Out of 12 crystals of space group Amm2, we want the one with a Debye temperature of 458 K, within 9 K. Calculations use MACE-MPA-0+D3(BJ) in MACE and treat one candidate at a time.

The volume per atom of every candidate is already known from previous calculations. The values are collected here:

\begin{tabular}{lr}
\hline
candidate & volume per atom (Å³) \\
\hline
In4AsP3 & 26.56 \\
MgZn2CdO4 & 13.71 \\
KHf2BiO6 & 14.24 \\
ZnSiO3 & 13.22 \\
Ga4AsP3 & 20.86 \\
MgHfTiO5 & 12.40 \\
Al4AsP3 & 20.71 \\
Sr2HfTiO6 & 13.16 \\
KScSn2O6 & 13.56 \\
Ba3HfTi2O9 & 13.73 \\
HfTiAl4O10 & 10.67 \\
RbScHf2O6 & 13.98 \\
\hline
\end{tabular}

Previous results for crystals of space group Amm2 indicate that the Debye temperature is mostly lower when the volume per atom is larger. That helps us choose among the candidates.

For Sr2HfTiO6, the first crystal we calculate, the Debye temperature is 521 K. The value exceeds the target. Next is RbScHf2O6, with a larger volume per atom, namely 13.98 Å³. The calculation gives 439 K. With the value too low, the next choice is ZnSiO3, which has a smaller volume per atom of 13.22 Å³ and gives 499 K. The value exceeds the target, so Ba3HfTi2O9, with a larger volume per atom of 13.73 Å³, comes next and gives 491 K. After four runs, we can close the search without a hit. The results and the guiding rule place the wanted volume per atom between 13.73 Å³ and 13.98 Å³, and no remaining candidate lies there. The nearest value we found belongs to RbScHf2O6, with 439 K.